**Finding the share of Rb replaced by W at which Rb (bcc) reaches a target bulk modulus**

The aim of this numerical experiment is to find the share of Rb replaced by W at which the bulk modulus of Rb (bcc) reaches 225.4 GPa, within 30.0 GPa, using PBEsol calculations in Quantum ESPRESSO. Only the settings 0, 25, 75 and 100 % are admissible in the runs, which means that the search proceeds over these values alone.

We begin at 100 %, where the calculation yields 326.1 GPa. The extreme setting used in the first run produced a value that was too high, which leaves only one side of the range open. The run with 25 % follows and gives 9.4 GPa.

Drawing a straight line through the two most recent results, we estimate that the target is reached near 76 %. We therefore run at 75 %, the closest available setting, and obtain 169.8 GPa. The search ends without a setting that satisfies the tolerance. Settings 75 % and 100 % are neighbours and their results enclose the target of 225.4 GPa, yet both miss it by more than allowed. Interpolating linearly between them places the target near 84 %, while the closest actual result, 169.8 GPa, belongs to 75 %.